Biaxial strain in the (001) plane as a means of fixing the band gap of Na3SbSe4 (I-43m)

This experiment determines, with GLLB-SC in GPAW, the biaxial strain in the (001) plane at which Na3SbSe4 (I-43m) has a band gap within 0.01 eV of 2.09 eV. No relaxation was performed at this stage. The structures had already been relaxed with PBEsol. The available settings are limited to -1, 0, +1 and +2 %, and each run uses one of these.

At 0 % the first result is 2.05 eV. With the result below the target and only one point available, a probe at +1 % follows and yields 2.07 eV.

Estimate (straight line through the last two runs): about +2.0 %. Next run at +2 %, nearest available. Result: 2.09 eV. That lies within the tolerance, and no further runs are needed.

The following table lists the runs in full, in the order in which they were done.

```
strain (%),band gap (eV)
0,2.05
1,2.07
2,2.09
```